The search covers 10 films with (010) faces and stops at one whose ionisation energy is 7.92 eV, within 0.10 eV. Calculations use HSE06@PBE in GPAW 26.7.0, one candidate per run. Before these calculations, all structures had been relaxed with r2SCAN. Values of the band gap, known from earlier calculations, are available for every candidate:

| candidate | crystal structure | film | band gap (eV) |
|---|---|---|---|
| LiHC2O2(010) | P-1 | 4.7 Å | 4.4 |
| Al2GaAs3(010) | Imm2 | 6.1 Å | 1.0 |
| TaTlS3(010) | Pnma | 5.2 Å | 2.3 |
| Na3PN2O6(010) | Imm2 | 10.5 Å | 4.2 |
| YNbO4(010) | Imm2 | 9.9 Å | 5.2 |
| AlGa2InP4(010) | Cm | 3.9 Å | 2.8 |
| SrSO3(010) | P2_1/m | 7.9 Å | 5.2 |
| Sr3As4(010) | Fdd2 | 13.3 Å | 1.2 |
| YGaIn2N4(010) | Cm | 5.4 Å | 1.5 |
| Si5Sn(010) | Imm2 | 5.9 Å, H-capped | 1.7 |

Among films with (010) faces, a larger band gap mostly goes with a higher ionisation energy, according to earlier results. This guides the choice of candidates.

First calculated is Na3PN2O6(010). Its ionisation energy comes out as 6.51 eV. Since the value is below the target, a crystal with a larger band gap is chosen next. This is YNbO4(010), at 5.2 eV, and it gives 7.91 eV. That is within the tolerance, which ends the search with this crystal.